One candidate at a time, calculations with PBEsol in VASP determine the ionisation energy until one of 8 films that contain magnesium gives 4.642 eV within 0.060 eV. Each candidate already has a calculated band gap from earlier work, listed here:

| candidate | crystal structure | film | band gap (eV) |
|---|---|---|---|
| MgZnSe2(10-10) | P6_3mc | 7.1 Å | 1.6 |
| MgCd2Te2Se(11-20) | P3m1 | 8.9 Å | 1.7 |
| MgZnCd2S4(010) | Cm | 10.0 Å | 2.2 |
| Mg3HgTe3S(11-20) | P3m1 | 4.5 Å | 2.4 |
| Mg2ZnHgSe4(010) | Cm | 4.2 Å | 2.3 |
| MgGeN2(11-20) | P3m1 | 16.0 Å | 0.6 |
| Mg2Zn2SeS3(11-20) | P3m1 | 9.8 Å | 2.5 |
| KMgBi(100) | P4/nmm | 7.3 Å | 0.4 |

Among films that contain magnesium, a larger band gap mostly goes with a higher ionisation energy, according to earlier results. The search uses this to choose candidates.

Starting with KMgBi(100), the search obtains 3.634 eV.

The result falls short of the target. The search moves to a larger band gap and takes MgZnSe2(10-10) (1.6 eV), which gives 5.912 eV.

The result exceeds the target. The search moves to a smaller band gap and takes MgGeN2(11-20) (0.6 eV), which gives 4.634 eV.

The search ends here, after three runs, with this crystal as the answer.